The density is to be 4.228 g/cm³, within 0.200 g/cm³, for one of 10 crystals that contain selenium. Candidates are calculated singly with r2SCAN, using VASP.

Known values of mean atomic mass for the candidates:

```
candidate,structure,mean atomic mass (u)
TlAgSe,Pnma,130.41
SnPbTeSe,R3m,133.12
In3AgSe2N2,P-4m2,79.79
AuIrSe2,R-3m,136.78
Zn6SeS5,P3m1,52.63
Cs5NaSe3,P-62m,102.72
Mg6TeSe3S2,P3m1,47.87
BaAg2Se2,P-3m1,102.20
Cd6SeS5,P3m1,76.14
Hg3TeSe2,P-3m1,147.89
```

Among crystals that contain selenium, a higher mean atomic mass has mostly gone with a higher density in earlier results, and we use this to choose.

The first candidate is Mg6TeSe3S2. Its density comes out at 3.051 g/cm³. Too low. We therefore take Zn6SeS5, whose mean atomic mass is higher (52.63 u), and obtain 4.353 g/cm³. That is close enough to the target, so this crystal is the answer.